Finding a crystal with a wanted linear thermal expansion coefficient at 300 K among crystals of three elements

Using PBE in Quantum ESPRESSO, we will calculate the linear thermal expansion coefficient at 300 K of 10 crystals of three elements one by one until we find one at 19.32 ×10⁻⁶/K, allowing a deviation of 0.60 ×10⁻⁶/K.

Here is the bulk modulus of every candidate, taken from earlier calculations:

```
candidate	structure	bulk modulus (GPa)
CaPbS2	P4/mmm	55.0
Na2HF	P4/mmm	33.0
Sr2SeS	P4/mmm	44.5
CsCdF3	cubic perovskite	53.1
CsCaF3	cubic perovskite	47.2
HfTi2B6	R-3m	249.3
MgZnO2	P4/mmm	159.0
AlBAs2	P-4m2	88.9
KMgH3	cubic perovskite	35.2
CaMg3O4	Pm-3m	132.9
```

Among crystals of three elements, those with a higher bulk modulus have mostly shown a smaller linear thermal expansion coefficient at 300 K in earlier results. That rule guides the choice here. The first candidate is CsCdF3, and its linear thermal expansion coefficient at 300 K comes out as 17.26 ×10⁻⁶/K. That falls short, so the next candidate is KMgH3, with a lower bulk modulus of 35.2 GPa. Its result is 19.43 ×10⁻⁶/K. This crystal matches the target, which ends the search after two runs.